The Young's modulus of 10 crystals of space group P4/mmm is calculated one candidate at a time, with r2SCAN in the unnamed plane-wave code, until one reaches 539.23 GPa within 10.00 GPa.

Earlier calculations give the volume per atom for each candidate, as follows.

| candidate | volume per atom (Å³) |
|---|---|
| Sn2SeS | 26.0 |
| CuIr2W | 14.0 |
| Ge2SeS | 21.0 |
| Sc2AlRu | 17.6 |
| YAlN2 | 12.1 |
| NiCu2Ag | 12.6 |
| Y2Sc5GaN8 | 12.1 |
| TiMoC2 | 10.2 |
| Gd4BiSbN4 | 21.7 |
| Pb2SeS | 28.2 |

Among crystals of space group P4/mmm, those with a larger volume per atom have mostly had a lower Young's modulus in earlier results, and the search uses this.

Starting with Sn2SeS gives a Young's modulus of 80.34 GPa. The value lies below the target, so YAlN2 is chosen for its smaller volume per atom, 12.1 Å³. It yields 342.93 GPa. The result lies below the target, so TiMoC2 is tried next, as its volume per atom is smaller (10.2 Å³). It gives 536.50 GPa. The result is within the tolerance. This crystal is the one sought, found after three runs.